Among 14 crystals that contain tantalum, a crystal with a longitudinal speed of sound of 5.52 km/s within 0.10 km/s is sought. The candidates are calculated one after another with PBEsol in the unnamed plane-wave code. For each candidate, the volume per atom obtained in earlier calculations is given in the table below.

```
candidate,volume per atom (Å³)
Ta3Mo (P4/mmm),17.0
Rb2KTa2NbO9 (P3m1),13.0
TiTaCu2 (Pmmm),14.1
Ta2NbVN4 (Pmm2),10.1
TiTaAg2 (P-6m2),16.8
Ta3W5 (Im-3m),16.3
Ta8BC3 (P422),12.9
MgTa2SiO8 (P2),10.1
Ta2MoC3 (P-3m1),10.7
ZrHf2TaN4 (I-4m2),11.2
ZrTaV4 (F-43m),15.2
TiTaCN (Pmm2),10.5
TaNbVC3 (I4mm),10.4
TaNb4Mo5 (P4/mmm),16.3
```

Earlier results for crystals that contain tantalum show that those with a larger volume per atom mostly have a lower longitudinal speed of sound. This trend was used to guide the choice of candidates.

The first crystal examined is TaNbVC3, and its longitudinal speed of sound is 7.94 km/s. The value is too high, and Ta3W5, having a larger volume per atom of 16.3 Å³, is therefore examined. It gives 4.78 km/s. Linear estimation based on the previous two results points to a volume per atom of about 14.9 Å³. Accordingly, ZrTaV4, with 15.2 Å³, is calculated next, giving 4.83 km/s. This result is too low, so a crystal with a smaller volume per atom is taken next: TiTaCu2, with a volume per atom of 14.1 Å³. It gives 4.80 km/s. Against the expected trend, TiTaCu2 gives a value further from the target. Evidently the volume per atom is not the sole factor, and further candidates are examined. To raise the result, a crystal with a smaller volume per atom is selected: Ta8BC3 (12.9 Å³). Its calculation yields 5.54 km/s. This crystal is therefore the one that was sought, and the search was concluded after five runs.